**Finding the pressure that gives Ag4Bi (Ccce) a chosen lattice parameter b**

The question is: what pressure brings the lattice parameter b of Ag4Bi (Ccce) to 15.14 Å, to within 0.01 Å? The calculations use PET-MAD-S 1.6 in UPET. Only the following settings can be used in a run: 0, 0.5, 1 and 1.5 GPa.

Starting at 1.5 GPa, the calculation gives 15.01 Å. At this point the result is too low. It is known that pressure usually shortens the lattice parameters. Applying this, the next setting is 1 GPa, and the run gives 15.05 Å. The linear estimate from the last two runs is about -0.12 GPa. At 0 GPa, the nearest available setting, the result is 15.13 Å. The value is close enough to the target of 15.14 Å, so no further run is needed.

For reference, the runs described so far are given below in the order of calculation.

| pressure (GPa) | b (Å) |
|---|---|
| 1.5 | 15.01 |
| 1 | 15.05 |
| 0 | 15.13 |